# Finding the right pressure for a target density of ScAlBi2O6 (P4/mmm)

For ScAlBi2O6 (P4/mmm), which pressure brings the density to 8.58 g/cm³, give or take 0.03 g/cm³? We find out by running PET-OMAD-S in UPET. Keep in mind that the runs are limited to 0, 4, 8 and 16 GPa.

A first run at 0 GPa comes out at 8.24 g/cm³. We are too low at the moment. Recall that pressure raises the density. Following that, we try 4 GPa next, which gives 8.42 g/cm³. A straight line through the last two runs reaches the target at about 7.6 GPa. The nearest available setting is 8 GPa, and it gives 8.59 g/cm³. That is within the tolerance, so the search ends here after three runs.

Putting it all together, the runs appear below in the sequence they were carried out.

```json
[
  {"pressure (GPa)": 0, "density (g/cm³)": 8.24},
  {"pressure (GPa)": 4, "density (g/cm³)": 8.42},
  {"pressure (GPa)": 8, "density (g/cm³)": 8.59}
]
```